Runs with rigid-ion Morse in LAMMPS are used to find a crystal with a mean nearest-neighbour distance of 2.096 Å, within 0.010 Å. There are 9 crystals of space group I4/mmm to choose from, and they are calculated one at a time.

The table below lists the known mean atomic mass of each candidate.

\begin{tabular}{lr}
\hline
candidate & mean atomic mass (u) \\
\hline
Sr2SiO4 & 38.19 \\
Sr3Al2O6 & 37.53 \\
Ca2SiO4 & 24.61 \\
Mg5Zn3O8 & 27.85 \\
Ba2GeO4 & 58.76 \\
Ca4ZnO5 & 30.57 \\
Ba2SiO4 & 52.39 \\
Ba2SnO4 & 65.34 \\
Mg2SiO4 & 20.10 \\
\hline
\end{tabular}

For crystals of space group I4/mmm, earlier results link mean atomic mass and mean nearest-neighbour distance. A higher value of one mostly comes with a higher value of the other. The choice of candidates follows this. Candidate 1 is Ba2SnO4, with a mean nearest-neighbour distance of 2.242 Å. This result is too high. A crystal with a lower mean atomic mass is therefore next. This is Ba2SiO4, with a mean atomic mass of 52.39 u. It gives 2.090 Å. This value is close enough to the target. No further crystal is checked.